What we set out to find was the strain along [010] under uniaxial stress that brought the volume per atom of TiTa2VC4 (C2/m) to 10.14 Å³ within 0.01 Å³, using PBEsol calculations in GPAW. Only the settings -2.4, -1.2, 0, +1.2 and +2.4 % are admissible for the calculations.

At 0 %, the starting point, the calculation gave 10.21 Å³. Since stretching a crystal usually gives it more volume, and our value was too high, we went to -2.4 % next. It came out at 10.09 Å³. We drew a straight line through the last two points, which hit the target near -1.4 %. We ran at -1.2 %, the closest setting we had, and got 10.15 Å³. That fell inside the tolerance, and we were done after three runs.

The table below lists every run described above, in the order they were made.

| strain (%) | volume per atom (Å³) |
|---|---|
| 0 | 10.21 |
| -2.4 | 10.09 |
| -1.2 | 10.15 |